### Biaxial strain in the (001) plane as a handle on the density of Hf4Ni7Ge6 (Im-3m)

The question is at which biaxial strain in the (001) plane the density of Hf4Ni7Ge6 (Im-3m) reaches 10.18 g/cm³, within 0.02 g/cm³. I answered it with SevenNet-0 calculations in SevenNet. For reference, the setup only allows runs at 0, +1.5, +3 and +4.5 %.

Starting at 0 %, the result is 10.62 g/cm³. As the value is too high and stretching a crystal usually lowers its density, the search shifts to +3 %. That run gave 10.32 g/cm³.

Going by a straight line through the previous two points, the target should be near +4.4 %. At +4.5 %, the nearest setting on offer, the result is 10.18 g/cm³. That's within the tolerance, so the search is done.